This search targets a Fermi velocity of 2.899 ×10⁵ m/s, within 0.010 ×10⁵ m/s, for AlCo (CsCl type). The variable is the biaxial strain in the (001) plane, and PBEsol calculations in CP2K 2026.2 supply each value. Runs are available at -2, -1, 0, +1 and +2 % and at no other settings.

At +1 %, the first calculation yields 2.806 ×10⁵ m/s. We need a second point to find the direction, as the result is too low. At 0 %, the calculation yields 2.872 ×10⁵ m/s. The last step helps but does not reach the target. Moving on to -2 % yields 2.960 ×10⁵ m/s. A linear estimate places the target at about -0.6 %. Taking the nearest available setting, -1 %, we obtain 2.899 ×10⁵ m/s. With this result inside the tolerance, the search concludes.

For reference, the table below gives the full sequence of runs described so far.

| strain (%) | mean Fermi velocity (×10⁵ m/s) |
|---|---|
| 1 | 2.806 |
| 0 | 2.872 |
| -2 | 2.960 |
| -1 | 2.899 |